## Finding a crystal with a chosen ionisation energy among films with (11-20) faces

Question: which of 9 films with (11-20) faces reaches an ionisation energy of 5.15 eV, within 0.08 eV? I answer it one calculation at a time, with HSE06@PBE in GPAW. The structures were relaxed beforehand with PBE. I start from the band gaps calculated earlier for each candidate.

| candidate | crystal structure | film | band gap (eV) |
|---|---|---|---|
| MgZn2SeS2(11-20) | P3m1 | 4.0 Å | 3.79 |
| Al2InSb3(11-20) | P3m1 | 6.7 Å | 0.66 |
| ZnBeTeS(11-20) | R3m | 7.8 Å | 2.77 |
| GaAlN2(11-20) | R3m | 6.3 Å | 3.15 |
| SnPbSeS(11-20) | R3m | 6.4 Å | 0.83 |
| AlGaIn2P4(11-20) | P3m1 | 4.0 Å | 2.75 |
| BaPbSeS(11-20) | R3m | 9.0 Å | 2.65 |
| Zn2CdHgS4(11-20) | P3m1 | 6.0 Å | 2.86 |
| Al2SbAs(11-20) | R3m | 4.2 Å | 2.34 |

Among films with (11-20) faces, a larger band gap has mostly gone with a higher ionisation energy in earlier results. This guides my choice.

Starting with GaAlN2(11-20): 6.62 eV. Too high. Moving to a smaller band gap, the next choice is Al2InSb3(11-20) (0.66 eV), which yields 5.12 eV. This crystal meets the target. Done after two runs.